Tuning the volume per atom of Ca3SbN (Pm-3m) by strain along [001] under uniaxial stress

At what strain along [001] under uniaxial stress does the volume per atom of Ca3SbN (Pm-3m) reach 22.376 Å³, within 0.020 Å³? Calculations with PBEsol in VASP 6.6.1 were used to find out. Calculations are available only at the following settings: -1.6, -0.8, 0, +0.8 and +1.6 %.

At 0 %, the starting point, the result is 22.265 Å³.

The value so far is too low. Since stretching a crystal usually gives it more volume, the next setting to try is +1.6 %, which gives 22.507 Å³.

A straight line through the last two runs reaches the target at about +0.73 %. The nearest available setting is +0.8 %, which gives 22.386 Å³.

That is close enough to the target of 22.376 Å³, and the search ends.